We looked for the strain along [0001] under uniaxial stress that brings the band gap of Li8PbO6 (R-3) to 2.445 eV, with a tolerance of 0.010 eV, using WC in ABINIT 10.8.3. We did not relax the structures in this step. They had already been relaxed with PBEsol. Our choice was restricted to the settings we could actually run, which were -1.6, -0.8, 0, +0.8 and +1.6 %.

We started at 0 % and got 2.506 eV.

The value is above the target, but from a single run we do not know in which direction to move. A second run at -0.8 % gives 2.565 eV.

Following a straight line through the two latest points, the target should be at roughly +0.83 %. At +0.8 %, the closest setting available, we get 2.448 eV.

We stopped here, since this result is within the tolerance. In total the search took three runs.

The table below lists all the runs described above, in the order in which they were made.

| strain (%) | band gap (eV) |
|---|---|
| 0 | 2.506 |
| -0.8 | 2.565 |
| 0.8 | 2.448 |